Target: a lattice parameter a of 2.7953 Å, within 0.0030 Å, for TiAl (P4/mmm). Setting varied: pressure. Method: PBE in CP2K. No setting other than 0, 2, 4, 6 and 8 GPa can be run.

Run one, at 0 GPa: 2.8247 Å. The value so far is too high. Since pressure usually shortens the lattice parameters, the next run uses 2 GPa, which gives 2.8088 Å. A straight line through the last two runs reaches the target at about 3.7 GPa. The nearest available setting, 4 GPa, gives 2.7942 Å. This is within the tolerance, so the search ends.